## Finding the thickness of a film with (100) faces that gives ScInO3 (C2/m) a desired electron affinity

To find out which thickness of a film with (100) faces gives ScInO3 (C2/m) an electron affinity of 4.102 eV, within 0.003 eV, we carry out a series of PBEsol calculations in Quantum ESPRESSO. Calculations are available only at the following settings: 5.7, 11.5, 17.2 and 23 Å.

The first run, at 5.7 Å, gives 4.191 eV. Starting at the limit of the range, the first run gave too high a value. The remaining settings all lie on one side of it. Of these, 11.5 Å comes next. Its run gives 4.145 eV. Continuing in the same direction to 17.2 Å gives 4.110 eV, as the previous step had not gone far enough. The last step went the right way but not far enough, so we go on to 23 Å, which gives 4.103 eV. Since this agrees with 4.102 eV within the tolerance, the search is complete after four runs.